Pressure as a handle on the volume per atom of RbF (rock salt)

For RbF (rock salt), we want the pressure that gives a volume per atom of 20.79 Å³ within 0.09 Å³. Calculations with PBEsol in VASP 6.6.1 settle this. The set of possible settings is limited to 0, 1, 2 and 3 GPa.

Our first run is at 0 GPa. It yields 22.06 Å³.

Because pressure lowers the volume per atom, a value that is too high calls for 1 GPa next. This run gives 21.38 Å³.

A straight line through the two latest results hits the target at about 1.9 GPa. The closest setting is 2 GPa, with a result of 20.81 Å³.

This is within the tolerance, so the search ends here.